The search covers 8 films that contain phosphorus for a surface energy of 1.7 J/m², within 0.1 J/m². Each candidate is run separately with PBE+D3(BJ) in CP2K.

From earlier calculations, the candidates have the following mean nearest-neighbour distances:

| candidate | crystal structure | film | mean nearest-neighbour distance (Å) |
|---|---|---|---|
| In5SbAs2P2(100) | Imm2 | 8.7 Å | 2.613 |
| AlGa2In3As3P3(10-10) | P31m | 18.5 Å | 2.459 |
| InP(110) | zinc blende | 10.5 Å | 2.550 |
| CaCd2P2(11-20) | P-3m1 | 4.3 Å | 2.662 |
| GaIn2Sb2P(010) | Imm2 | 13.3 Å | 2.591 |
| Al2GaB3P3N3(10-10) | P31m | 4.8 Å | 1.690 |
| Al2GaAs2P(010) | Imm2 | 18.0 Å | 2.392 |
| Al2AsP(11-20) | R3m | 5.9 Å | 2.372 |

Since a larger mean nearest-neighbour distance has mostly meant a lower surface energy for films that contain phosphorus in earlier results, the next candidate is picked by its mean nearest-neighbour distance.

The first candidate, Al2GaAs2P(010), gives 1.0 J/m². Since the result falls short of the target, the next candidate is chosen with a smaller mean nearest-neighbour distance. This is Al2GaB3P3N3(10-10), with a mean nearest-neighbour distance of 1.690 Å, and its calculation yields 1.8 J/m². That matches the target of 1.7 J/m², so this is the crystal sought, found after two runs.